## Searching among crystals of space group Cc for a set value of minimum direct gap

We look for a crystal among 11 crystals of space group Cc whose minimum direct gap is 0.56 eV, to within 0.10 eV. Each candidate is calculated in turn, using LDA in CP2K. The atomic positions and cell shapes were taken from a prior PBEsol relaxation. The known mean atomic mass of each candidate is given in the following table.

| candidate | mean atomic mass (u) |
|---|---|
| GaCuSeS | 61 |
| Ga2S3 | 47 |
| ScBiO3 | 60 |
| Si5GeN8 | 23 |
| SiGeAs2O | 53 |
| SiGeN2O | 29 |
| TiSiN2O | 24 |
| Ga3AsP2 | 58 |
| Si5GeP8 | 33 |
| ScInO3 | 42 |
| In2Ag2GeS6 | 65 |

Within crystals of space group Cc, the mean atomic masses and minimum direct gaps from earlier results mostly move in opposite directions. A higher mean atomic mass thus points to a smaller minimum direct gap. This guides which candidate is tried next.

1. The calculation for ScBiO3 comes first. It yields 2.62 eV.
2. The target is lower than this result. A candidate with a higher mean atomic mass is therefore chosen. In2Ag2GeS6, at 65 u, gives 0.58 eV.

This matches the target of 0.56 eV within the tolerance. It is the crystal that was sought.